Let me now determine at which biaxial strain in the (0001) plane the minimum optical phonon frequency of SnS2 (CdI2 type) equals 198 cm⁻¹ to within 1 cm⁻¹. I calculate it with LDA, running CP2K 2026.2. Keep in mind that the only settings I am able to compute are -1, -0.5, 0, +0.5 and +1 %.

The first run, at 0 %, gives 203 cm⁻¹.

So far the result is too high, but one point alone does not show the direction. At -0.5 % I obtain 205 cm⁻¹.

If the value changed linearly, the target would be reached at about +1.25 %. The closest available setting is +1 %. It gives 198 cm⁻¹.

That is within the tolerance, so I stop here.